Which of 10 crystals that contain rhodium has a bulk modulus of 167.95 GPa, within 8.00 GPa? I calculated the bulk modulus with PET-OMAD-S in UPET 0.3.1, one candidate at a time.

Values of the volume per atom from earlier calculations are available for all candidates. They are listed here.

| candidate | volume per atom (Å³) |
|---|---|
| Rh2O3 (R-3c) | 10.414 |
| Al3Rh (P-6m2) | 15.201 |
| GaRh (P2_13) | 13.799 |
| Al4Ni3Rh (Im-3m) | 12.182 |
| TaNbRh6 (P4/mmm) | 14.195 |
| Rh2SbSe8 (P-1) | 21.021 |
| Rh4Ru3 (C2/m) | 13.413 |
| LiAuRh2Pb8 (P422) | 22.880 |
| LaRh2Si2 (I4/mmm) | 17.129 |
| LaRh3B (Pm-3m) | 15.219 |

I relied on a trend seen in earlier results for crystals that contain rhodium: where the volume per atom is larger, the bulk modulus mostly falls.

1. For the first candidate, GaRh, the bulk modulus is 176.69 GPa.
2. The result lies above the target, so the next candidate was TaNbRh6, with a larger volume per atom of 14.195 Å³. Its result is 258.54 GPa.
3. The result for TaNbRh6 moved away from the target, against the rule of thumb, so the volume per atom is not all that counts. I continue the search. Since the result is too high, the next candidate has a larger volume per atom. I chose LaRh2Si2 (17.129 Å³), which gives 131.35 GPa.
4. A straight line through the last two results puts the target at a volume per atom of about 16.285 Å³. Of the remaining candidates, LaRh3B comes closest (15.219 Å³), and it gives 162.46 GPa.

This is the crystal sought, with a value that matches 167.95 GPa within the tolerance.